At which share of Se replaced by S does TaMoSe4 (single layer) have a mean nearest-neighbour distance of 2.48 Å, within 0.01 Å? This is determined with r2SCAN+rVV10 calculations in VASP. Only the following settings are available for runs: 0, 25, 50, 75 and 100 %.

The first run, at 0 %, gives 2.55 Å.
The first run already used a setting at the end of the range, and its value came out too high. That leaves only the settings on one side of it, so the next run uses 50 %. It gives 2.46 Å.
The target lies between the results at 0 % and 50 %. The next run, at 25 %, gives 2.48 Å.
The result lies within the tolerance, and no further runs are needed.